## Finding the biaxial strain in the (11-20) plane that gives KNbO3 (R3m) a target volume per atom

We want to find the biaxial strain in the (11-20) plane at which KNbO3 (R3m) has a volume per atom of 11.770 Å³, to within 0.030 Å³, using LDA in Quantum ESPRESSO 7.5. Only the settings -4.5, -3, -1.5 and 0 % are available for runs, so the search is limited to these.

The first run, at 0 %, gives 12.427 Å³. Our current value is too high. Physics points the way here: stretching a crystal usually gives it more volume. Following that, we moved to -3 % and obtained 11.978 Å³. A straight line through the last two runs reaches the target at about -4.4 %. The nearest available setting is -4.5 %, and it gives 11.762 Å³. With that, the result sits within the tolerance of the target, and the search closes after three runs.